Picking one of the crystals of two elements to match a volume per atom

Which of these 12 crystals of two elements reaches a volume per atom of 11.79 Å³, to within 0.80 Å³? Candidates were calculated one by one, vdW-DF in VASP. Known beforehand for each candidate is its mean atomic mass:

| candidate | structure | mean atomic mass (u) |
|---|---|---|
| HfSi2 | Cmcm | 78 |
| BaS | rock salt | 85 |
| InPd | CsCl type | 111 |
| TiC | WC type | 30 |
| ZnS | wurtzite | 49 |
| PbS | rock salt | 120 |
| GaSb | zinc blende | 96 |
| Li2Se | antifluorite | 31 |
| TaF3 | ReO3 type | 59 |
| TiCo3 | Cu3Au type | 56 |
| HgSe | zinc blende | 140 |
| TiSi2 | Fddd | 35 |

Among crystals of two elements, a higher mean atomic mass has mostly gone with a larger volume per atom in earlier results, so the search uses that.

I started with PbS. Result: 28.50 Å³.

Above target, so the next candidate has a lower mean atomic mass: ZnS at 49 u. It gives 21.23 Å³.

Too high, so next a crystal with a lower mean atomic mass: TiC (30 u), which gives 11.15 Å³.

This crystal meets the target within the tolerance. Total: three runs.